**Finding a crystal with a chosen work function among films that contain sulfur**

Among 12 films that contain sulfur, one with a work function of 4.96 eV is sought. The tolerance is 0.08 eV. Calculations run one by one with SIESTA and LDA.

Earlier calculations give the mean nearest-neighbour distance of each candidate. The table lists these values.

\begin{tabular}{lrrr}
\hline
candidate & crystal structure & film & mean nearest-neighbour distance (Å) \\
\hline
NiS(001) & – & 14 Å, S at the surface & 2.19 \\
Ru2SO3(100) & – & 9 Å, S at the surface & 1.96 \\
ZnNiS4(010) & P2\_1/c & 8.6 Å & 2.18 \\
BaNiS2(001) & P4/nmm & 8.8 Å & 2.47 \\
Ni3S2(0001) & R32 & 9.3 Å & 2.18 \\
Cr3Te2S(10-10) & – & 10 Å, S at the surface & 2.65 \\
Ni3TeS2(001) & – & 14 Å, Te at the surface & 2.28 \\
Co3Se3S(001) & – & 11 Å, S at the surface & 2.21 \\
CdS(110) & rock salt & 5.7 Å & 2.63 \\
Ir2SO3(100) & – & 9 Å, S at the surface & 1.99 \\
TiS(11-20) & WC type & 8.1 Å & 2.39 \\
ScS(001) & rock salt & 7.7 Å & 2.47 \\
\hline
\end{tabular}

For films that contain sulfur, the mean nearest-neighbour distance and the work function tend to move in opposite directions. A larger mean nearest-neighbour distance usually means a smaller work function. The search uses this pattern.

1. The calculation for ScS(001) comes first. Its work function is 3.06 eV.
2. The result falls short. Next comes Ru2SO3(100), with a smaller mean nearest-neighbour distance of 1.96 Å. The calculation gives 5.60 eV.
3. The target is lower. Hence ZnNiS4(010) is tried, whose mean nearest-neighbour distance is larger at 2.18 Å. Its value is 4.94 eV.

This is the crystal sought. The search stops after three runs.